The band gap across crystals of space group C2: looking for a given value

This section searches 12 crystals of space group C2 for one with a band gap of 3.8 eV. A deviation of 0.2 eV is allowed. Each candidate is calculated separately with PBE in VASP.

For each candidate, the mean nearest-neighbour distance is already known from earlier work. The table shows these values.

| candidate | mean nearest-neighbour distance (Å) |
|---|---|
| Al3AsP2O12 | 1.6200 |
| Al8Ni2PtRu | 2.5325 |
| Ti3Si3S2O2 | 2.0371 |
| RbLiBi2O4 | 2.1755 |
| Li2TaNbO6 | 1.9842 |
| Cu6TeSCl2 | 2.3211 |
| CdSnTeSe | 2.8858 |
| Ba2Zn3PbO6 | 2.1185 |
| InTlCu2Se2S2 | 2.4178 |
| Ge2Se3S | 2.3301 |
| Nb3WSi2 | 2.5857 |
| Al3As2PO12 | 1.6670 |

The choice of candidate follows earlier results. For crystals of space group C2, the band gap mostly falls as the mean nearest-neighbour distance rises. First, Ba2Zn3PbO6 is calculated. The result is 2.5 eV. This is too low. The next choice is Li2TaNbO6, which has a smaller mean nearest-neighbour distance of 1.9842 Å. Its result is 3.8 eV. The result lies within the tolerance. This crystal is the answer, found after two runs.